# The volume per atom of Ga3Fe (P4_2/mnm) as a function of biaxial strain in the (001) plane, with a search for a target value

I look for the biaxial strain in the (001) plane at which the volume per atom of Ga3Fe (P4_2/mnm) comes to 16.17 Å³, within 0.03 Å³, using PBE in GPAW. Runs were possible only at -1, 0, +1 and +2 %, so the answer is limited to these settings.

My first run is at 0 % and yields 16.23 Å³.

So far the result is too high, and stretching a crystal usually gives it more volume. I therefore tried −1 % next and got 16.07 Å³. I could not find a setting within the tolerance. −1 % and 0 % are adjacent settings whose results bracket 16.17 Å³, yet both miss it. 0 % comes closest, at 16.23 Å³. Interpolating linearly between them puts the target at about −0.4 %.